# The transverse strain of KVCuN2 (P-4m2) as a function of strain along [110] under uniaxial stress: locating the target

We want the strain along [110] under uniaxial stress at which the transverse strain of KVCuN2 (P-4m2) comes to 0.252 %, give or take 0.020 %, and we are finding it with PBEsol in VASP 6.6.1. The available settings are -2, -1, +1 and +2 %, and nothing in between can be run.

The first run, at -1 %, gives 0.115 %.

Our current value is too low, and a crystal that is stretched in one direction usually shrinks across it. That tells us which side to search, so the next setting was -2 %, giving 0.239 %. This meets the target of 0.252 % within the tolerance, and the search is finished.